# Screening crystals of space group P4bm that contain oxygen by lattice parameter a

The question is which of 11 crystals of space group P4bm that contain oxygen reaches a lattice parameter a of 8.49 Å, within 0.03 Å. I compute the candidates one by one with PBE+U in VASP.

I already have the mean atomic mass for every candidate, as listed here.

```
candidate	mean atomic mass (u)
Sr2MnSi2O8	31.9
Sr2VSi2O8	31.6
V3In2O8	39.3
V2MnTl2O8	53.4
Ba2CrSn2O8	53.2
Li2MnN2O8	17.3
Ba2VSi2O8	39.2
V3Tl2O8	53.0
Sr2CrGe2O8	38.5
Rb2V3O8	34.8
Cr3Hg2O8	52.7
```

Earlier results for crystals of space group P4bm that contain oxygen show that those with a higher mean atomic mass mostly have a larger lattice parameter a. I used this to choose among the candidates. For Ba2CrSn2O8, the first candidate, I get 9.06 Å. To bring the value down, I pick Rb2V3O8, with a lower mean atomic mass (34.8 u), and get 9.05 Å. Since the value is above the target, I choose Sr2VSi2O8, whose mean atomic mass is lower at 31.6 u. Its result is 8.47 Å. This crystal meets the target of 8.49 Å, which ends the search.